Among 9 point defects in crystals that contain nitrogen, one with a defect formation energy of 3.35 eV, within 0.30 eV, was sought. Candidates were calculated one after another with SevenNet-0, using SevenNet. Earlier calculations had given the outward shift of the neighbours for each candidate, listed in the table below.

```
candidate   crystal structure                                               defect  mean outward shift of neighbours (Å)
ZrTiNO                    R3m                  Ti-on-Zr antisite, cell of 28 atoms                                -0.077
Y2Sc3N5                  C2/m   N vacancy (next to 3 Sc and 3 Y), cell of 29 atoms                                 0.132
Sc3AlIn3N7                 Cm           Sc vacancy (site 2 of 3), cell of 27 atoms                                 0.149
TaNbN2                  P-6m2                          N vacancy, cell of 35 atoms                                 0.018
ScGaN2                   P3m1                         Sc vacancy, cell of 35 atoms                                 0.210
ScAlInN3                 P3m1    Sc-on-In antisite (site 1 of 2), cell of 36 atoms                                -0.062
GaAlN2                     Cm            N vacancy (site 3 of 6), cell of 23 atoms                                -0.051
ZrTi3N4                  Cmmm  N vacancy (next to 4 Ti and 2 Zr), cell of 31 atoms                                 0.042
Sn3N4                   Fd-3m                          N vacancy, cell of 27 atoms                                -0.026
```

For point defects in crystals that contain nitrogen, earlier results indicated that the defect formation energy was mostly higher where the outward shift of the neighbours was larger. This rule guided the search.

For the first candidate, the Sc vacancy in Sc3AlIn3N7, the result was 6.45 eV. Too high. The search moved to a smaller outward shift of the neighbours and chose the N vacancy in TaNbN2, at 0.018 Å, which gave 3.36 eV. The search ended here, since this was the crystal that had been sought.